Sought: the share of P replaced by As that gives ZnSiP2 (I-42d) a mean nearest-neighbour distance of 2.323 Å ± 0.004 Å. Method: PBEsol. Program: the unnamed code. Calculations are available only at 0, 25, 50, 75 and 100 %.

The search begins at 50 % with a result of 2.313 Å.

The result lies below the target. To find out which way the value moves, a run at 75 % is made, giving 2.324 Å.

This is within the tolerance of the target, and the search ends.